Finding a crystal with a set Debye temperature among crystals of space group R3m

Goal: find, among 16 crystals of space group R3m, a crystal whose Debye temperature is 324.2 K give or take 20.0 K. Method: PET-MAD-S 1.6, code: UPET 0.3.1, one crystal per run.

The table below lists the mean atomic mass of each candidate, which is already known.

```
candidate    mean atomic mass (u)
Mg2Cd2Te3Se                 91.90
InBSb2                      92.29
Al5Ga2As5P2                 50.78
K4BeAsP                     38.76
MgZn3HgS5                   58.13
ZnSiN2                      30.37
Mg4CdSe5                    60.45
Al5Sb3P2                    56.21
NaYTeSe                     79.62
NaBiSeS                     85.75
VMoC2                       42.73
Be4CdSe2S3                  40.26
AlCuSeS                     50.39
Al4AsP3                     34.47
VGe2Sb                      79.49
Y2Sc4InN7                   40.75
```

Earlier results tell us that for crystals of space group R3m, the Debye temperature is mostly lower when the mean atomic mass is higher. That guides the choice here.

1. For Be4CdSe2S3, the first candidate, the Debye temperature is 427.2 K.
2. To bring the value down we choose a higher mean atomic mass: Al5Sb3P2 has 56.21 u and gives 334.8 K.

This is close enough to the target of 324.2 K, and the search ends with this crystal after two runs.